Looking through crystals of space group P-43m that contain antimony for the right Grüneisen parameter

Target: a Grüneisen parameter of 0.618, within 0.050, among 13 crystals of space group P-43m that contain antimony. Each candidate is calculated separately with PBEsol in VASP. The table lists the formation energy of each candidate, known from previous calculations.

```
candidate	formation energy (eV/atom)
YSc3Pt4Sb4	-1.193
Nb3VFe4Sb4	-0.371
Lu3YPt4Sb4	-1.192
Mg4Ag4Bi3Sb	-0.174
Y3ScPt4Sb4	-1.218
Mg4Ni3AgSb4	-0.386
Mg4Ag4BiSb3	-0.227
Nb4Fe3RuSb4	-0.404
Mg4Cu4Sn3Sb	-0.232
Mg4AgAu3Sb4	-0.401
AlIn3Sb4	-0.077
Mg4Ag3AuSb4	-0.303
Ga4Sb3As	-0.149
```

The choice leans on earlier results for crystals of space group P-43m that contain antimony, where a higher formation energy has mostly meant a smaller Grüneisen parameter.

1. Candidate 1 is Mg4Ag3AuSb4, with a Grüneisen parameter of 1.844.
2. Too high. Going to a higher formation energy, I picked AlIn3Sb4 (−0.077 eV/atom), which gives 0.556.
3. A straight line through the last two results puts the target at a formation energy of about −0.088 eV/atom. Among the remaining candidates, Ga4Sb3As comes nearest, at −0.149 eV/atom. It gives 0.711.

Nothing found after three runs. The goal was 0.618, and the results point to a formation energy somewhere between −0.149 eV/atom and −0.077 eV/atom. No candidate left to try sits in that range. The nearest value came from AlIn3Sb4, with 0.556.